## The band gap of crystals of space group R-3m and the search for a given value

Among 9 crystals of space group R-3m, I looked for one with a band gap of 2.16 eV, within 0.10 eV, calculating the band gap with r2SCAN+rVV10 in VASP for one candidate at a time. For the structures themselves, I relied on an earlier relaxation with PBE. The mean atomic mass is already known for every candidate and is listed below:

| candidate | mean atomic mass (u) |
|---|---|
| MgZrN2 | 35.89 |
| MgZnO2 | 30.42 |
| Ca4Ag2PbBi | 99.03 |
| SiGe5N8 | 35.95 |
| ZrSi5N8 | 24.55 |
| Ti2Si | 41.27 |
| SrSnSe2 | 91.07 |
| ScInN2 | 46.95 |
| CdSnSe2 | 97.27 |

To choose the next candidate, I relied on earlier results for crystals of space group R-3m: those with a higher mean atomic mass mostly show a smaller band gap. I began with ScInN2, whose band gap came out as 1.44 eV. The result being too low, the next candidate was ZrSi5N8, which has a lower mean atomic mass (24.55 u). It gave 2.10 eV. This crystal is therefore the one sought, found after two runs.